We seek the biaxial strain in the (110) plane that brings the mean nearest-neighbour distance of Ba2ZrTiO6 (P4/mmm) to 2.1808 Å. The tolerance is 0.0020 Å. Calculations use PBEsol in VASP. Calculations are available only at -2, -1, 0, +1 and +2 %.

We start at 0 %. This gives 2.1743 Å.

The value so far is too low. Since stretching a crystal usually moves its atoms apart, the next run uses +1 %. It gives 2.1820 Å. The result lies within the tolerance. The search ends after two runs.